Locating a crystal with a given maximum zone-centre phonon frequency without LO shift among crystals that contain vanadium

We search 14 crystals that contain vanadium for a maximum zone-centre phonon frequency without LO shift of 702.5 cm⁻¹, with a tolerance of 30.0 cm⁻¹, calculating one candidate at a time with r2SCAN in VASP. For each candidate the volume per atom is known from earlier work, and the values are shown below.

| candidate | structure | volume per atom (Å³) |
|---|---|---|
| NbV | CsCl type | 15.86 |
| VH | rock salt | 7.56 |
| VSi2 | Fddd | 12.52 |
| VGe2B | P3m1 | 15.29 |
| HfVF6 | Fm-3m | 16.63 |
| V2Ga | I4/mmm | 13.72 |
| VW | Cmmm | 14.66 |
| TaV3C4 | Pm-3m | 9.62 |
| ScVO4 | Cmcm | 13.10 |
| TaVO4 | R-3m | 9.80 |
| VO2 | P4_2/mnm | 9.65 |
| VB2 | P6/mmm | 7.77 |
| Rb2VF6 | Fm-3m | 17.01 |
| V3Mo | Fm-3m | 13.84 |

For crystals that contain vanadium, previous calculations suggest that as the volume per atom rises, the maximum zone-centre phonon frequency without LO shift tends to fall. We choose the next candidate on that basis. For NbV, the first candidate, the calculated maximum zone-centre phonon frequency without LO shift is 242.4 cm⁻¹. The result is below the target, so we move to a crystal with a smaller volume per atom. We choose TaVO4 (9.80 Å³), which gives 698.2 cm⁻¹. The target of 702.5 cm⁻¹ is met within the tolerance, so this is the crystal we wanted.